The question here is which share of O replaced by S gives AlWO4 (Cmmm) a volume per atom of 18.87 Å³, to within 0.40 Å³. Calculations with AM05, run in SIESTA, are used to answer it. Within this protocol, a run can be made at each of 0, 12.5, 62.5, 87.5 and 100 %, and at no setting outside this list.

Starting at 12.5 %, the result is 11.10 Å³.

Since the result is too low and the direction of change is not yet known, a second setting, 0 %, is tested. It gives 9.96 Å³.

Assuming a straight-line dependence through the last two runs, the target would be met at about 98 %. At 100 %, the nearest available setting, the result is 18.78 Å³.

This meets the target of 18.87 Å³: at 100 % the value is 18.78 Å³. The search took three runs.

Each run mentioned above appears once in the table below, in the order of execution.

```
share replaced (%)  volume per atom (Å³)
12.5                               11.10
0                                   9.96
100                                18.78
```